For Si2GeN4 (P2_1/m), the biaxial strain in the (001) plane giving a mean nearest-neighbour distance of 1.770 Å, with a tolerance of 0.001 Å, was searched for. The calculations were carried out at the GFN1-xTB level using tblite. No runs can be carried out except at -1.6, -0.8, 0, +0.8 and +1.6 %.

The first run, at 0 %, gave 1.774 Å. So far the result is too high. It is known that stretching a crystal usually moves its atoms apart. Accordingly, -1.6 % is chosen as the next setting, and 1.766 Å is obtained. Drawing a straight line through the last two points yields about -0.80 % for the target. The next run was therefore performed at -0.8 %, giving 1.770 Å. The tolerance is met, and the search is concluded with three runs in total.